The task is to find which of 10 crystals that contain lithium has a maximum zone-centre phonon frequency without LO shift of 295.9 cm⁻¹, within 10.0 cm⁻¹. We shall calculate the maximum zone-centre phonon frequency without LO shift with PBEsol in VASP 6.6.1, taking one candidate after another. Earlier calculations give the volume per atom for every candidate, as shown here.

```json
[
  {"candidate": "LiBiF6 (R-3)", "volume per atom (Å³)": 13.64},
  {"candidate": "KLiS2 (P6_3/mmc)", "volume per atom (Å³)": 22.58},
  {"candidate": "LiAuF6 (R-3)", "volume per atom (Å³)": 12.38},
  {"candidate": "LiInPtSn (F-43m)", "volume per atom (Å³)": 17.80},
  {"candidate": "LiZnP (half-Heusler)", "volume per atom (Å³)": 15.24},
  {"candidate": "LiCoO2 (R-3m)", "volume per atom (Å³)": 7.89},
  {"candidate": "LiCdP (half-Heusler)", "volume per atom (Å³)": 18.40},
  {"candidate": "LiZnCu2 (Heusler)", "volume per atom (Å³)": 12.05},
  {"candidate": "Li2AlGaO4 (C2/m)", "volume per atom (Å³)": 8.46},
  {"candidate": "LiBrO3 (R3m)", "volume per atom (Å³)": 15.84}
]
```

In earlier results for crystals that contain lithium, the volume per atom and the maximum zone-centre phonon frequency without LO shift mostly move in opposite directions, with a larger volume per atom going with a lower maximum zone-centre phonon frequency without LO shift. This tells us which candidate to pick.

The search starts with LiAuF6, for which we obtain 621.3 cm⁻¹. That is too high, so we pick a crystal with a larger volume per atom: LiCdP, whose volume per atom is 18.40 Å³. It gives 293.2 cm⁻¹. This is within the tolerance, so this crystal is the one we were looking for.